The question is which of 14 crystals of space group Fm-3m that contain oxygen has a lattice parameter a equal to 7.735 Å to within 0.040 Å. Candidates are calculated one after another with PET-OMat-S, using UPET. The following table gives the mean atomic mass of every candidate, which is available in advance.

```
candidate  mean atomic mass (u)
Ba2MgReO6                    58
Ba2MnWO6                     61
Ba2ZrFeO6                    52
Sc2AlFeO6                    27
La2AlFeO6                    46
Sr2NiMoO6                    43
Ba2MgTeO6                    52
Y2AlFeO6                     36
BaCaHf2O6                    63
Ba2CaMoO6                    51
TaPb2BiO6                    90
Sr2MgMoO6                    39
NaLaSn2O6                    50
Sr2AlBiO6                    51
```

In earlier results for crystals of space group Fm-3m that contain oxygen, crystals with a higher mean atomic mass mostly also had a larger lattice parameter a, and this is used to direct the search.

For Ba2CaMoO6, the first crystal calculated, the lattice parameter a comes out as 8.477 Å.

To lower the result, Sc2AlFeO6 is chosen, whose mean atomic mass is lower (27 u). Its value is 7.371 Å.

Assuming a linear relation between the last two points gives 35 u. The remaining candidate closest to this in mean atomic mass is Y2AlFeO6 (36 u). Its value is 7.487 Å.

Since the value falls short of the target, the search moves to a higher mean atomic mass. La2AlFeO6, at 46 u, gives 7.656 Å.

Below target. Selecting a higher mean atomic mass: NaLaSn2O6, mean atomic mass 50 u, result 8.146 Å.

The search ends here without a candidate. According to the rule that guided it and the values computed so far, the wanted crystal would have a mean atomic mass from 46 u to 50 u, and none of the candidates not yet computed lies in that interval. Of the crystals computed, La2AlFeO6 came closest, at 7.656 Å.